## Selecting among crystals that contain zirconium by their formation energy

This page records a search among 10 crystals that contain zirconium for a formation energy of -2.5438 eV/atom (tolerance 0.0800 eV/atom). Each candidate was calculated individually with PBEsol as implemented in VASP.

The mean nearest-neighbour distance of each candidate is known from earlier calculations and is listed in the table below.

| candidate | structure | mean nearest-neighbour distance (Å) |
|---|---|---|
| ZrInN2 | P4/nmm | 2.28 |
| Zr2SiPbO8 | I-4m2 | 1.88 |
| Sr2Zr2Ni3O8 | I4/mmm | 2.06 |
| Zr2CoNi3Si4 | C222 | 2.36 |
| ZrTiH2 | Pmmm | 1.91 |
| ZrSnPb2O6 | Amm2 | 2.14 |
| Zr3CN | R3c | 2.26 |
| Zr4Nb2C3N3 | P-3m1 | 2.26 |
| ZrTiZn2O6 | R3 | 1.92 |
| ZrTi2NbSi4 | Pmmm | 2.61 |

Within crystals that contain zirconium, the mean nearest-neighbour distance and the formation energy have mostly risen together in earlier results, those with a larger mean nearest-neighbour distance having a higher formation energy. The next candidate is chosen accordingly. The search begins with Zr4Nb2C3N3, which gives -1.3176 eV/atom. The value lies above the target. ZrTiH2, whose mean nearest-neighbour distance is smaller at 1.91 Å, is therefore calculated next and gives -0.4428 eV/atom. With ZrTiH2, the result departed from the target despite the rule of thumb. Other factors besides the mean nearest-neighbour distance evidently play a part, and the search goes on. As the result exceeds the target, the search moves to a smaller mean nearest-neighbour distance. The next candidate, Zr2SiPbO8 (1.88 Å), yields -2.5778 eV/atom. The result falls within the tolerance, so this crystal is the one that was looked for, and the search ends after three runs.